**Search among crystals that contain arsenic for a given effective electron mass**

Which of 10 crystals that contain arsenic has an effective electron mass within 0.010 mₑ of 0.187 mₑ? Candidates are calculated one by one with r2SCAN in VASP.

For each candidate, the minimum direct gap from earlier calculations is given below.

| candidate | minimum direct gap (eV) |
|---|---|
| In3AsP2 (I-4m2) | 0.687 |
| CdAs2O6 (P-31m) | 3.364 |
| Ga2BSbAs2 (P3m1) | 1.017 |
| In2AsP (Cm) | 0.513 |
| B3AsP2 (P3m1) | 2.937 |
| Al7Sb4As3 (Cm) | 1.370 |
| Al8AsP7 (Cm) | 1.870 |
| AlIn4SbAs4 (Cm) | 0.379 |
| In4AsP3 (I-42m) | 0.790 |
| YGaAs2 (P-4m2) | 0.766 |

Earlier results for crystals that contain arsenic show that those with a larger minimum direct gap mostly have a larger effective electron mass. This guides the choice of the next candidate. For the first candidate, Al7Sb4As3, the effective electron mass comes out as 0.355 mₑ. The value exceeds the target, so the search moves to a smaller minimum direct gap. AlIn4SbAs4, at 0.379 eV, gives 0.030 mₑ. Fitting a straight line to the last two points gives a target minimum direct gap near 0.858 eV. In4AsP3, with 0.790 eV, is the nearest candidate left and gives 0.056 mₑ. Since the value is below the target, a crystal with a larger minimum direct gap is chosen next. This is Ga2BSbAs2 (1.017 eV), which gives 0.198 mₑ. No remaining candidate has a minimum direct gap between 0.790 eV and 1.017 eV, which is where the results and the search rule place the wanted crystal. The search therefore ends without a match after four runs. Of the crystals computed, Ga2BSbAs2 came closest, with 0.198 mₑ.